In this exercise, the maximum zone-centre phonon frequency without LO shift of 17 crystals that contain silver is calculated one candidate at a time, using PBE in SIESTA, until one comes within 20.0 cm⁻¹ of 286.5 cm⁻¹.

The following table gives the volume per atom for each candidate, as found in earlier calculations.

| candidate | structure | volume per atom (Å³) |
|---|---|---|
| Cu2AgPd | P4/mmm | 14.241 |
| Ag2PtF6 | P-3m1 | 14.016 |
| Ag2O | Pn-3m | 18.821 |
| K2AgSb | Cmcm | 34.877 |
| FeAgAs | P4/nmm | 15.817 |
| HfAg3 | Cu3Au type | 19.131 |
| InAg6Sn | P4/mmm | 19.523 |
| In4CuAg | I422 | 22.036 |
| LiAg3I4 | C2/m | 29.334 |
| Ba2Ag2SeC | P-6m2 | 25.622 |
| Al2CuAg2 | C2/m | 15.779 |
| Cu3Ag3Sn2 | Pm | 17.343 |
| AgWO3 | cubic perovskite | 12.248 |
| CuAg2Sn | Heusler | 18.251 |
| TaNbAg2O6 | R-3 | 12.489 |
| CaZn2Ag | Heusler | 18.927 |
| KNa2AgO2 | I4mm | 19.195 |

For crystals that contain silver, previous calculations suggest that as the volume per atom rises, the maximum zone-centre phonon frequency without LO shift tends to fall. We choose the next candidate on that basis.

1. Our first candidate, LiAg3I4, gives 199.9 cm⁻¹.
2. Since the value is too low, we try Ba2Ag2SeC, whose volume per atom is smaller at 25.622 Å³. The result is 191.0 cm⁻¹.
3. This result for Ba2Ag2SeC goes against the rule of thumb, moving away from the target. The volume per atom is evidently not the only factor, so the search goes on. To bring the value up, we pick a crystal with a smaller volume per atom: InAg6Sn, at 19.523 Å³. This gives 147.7 cm⁻¹.
4. The rule of thumb fails here: InAg6Sn lies further from the target than before. The volume per atom is not all that counts, and the search continues. Since the value is too low, we try Al2CuAg2, whose volume per atom is smaller at 15.779 Å³. The result is 277.7 cm⁻¹.

That is within the tolerance, so the search ends here after four runs.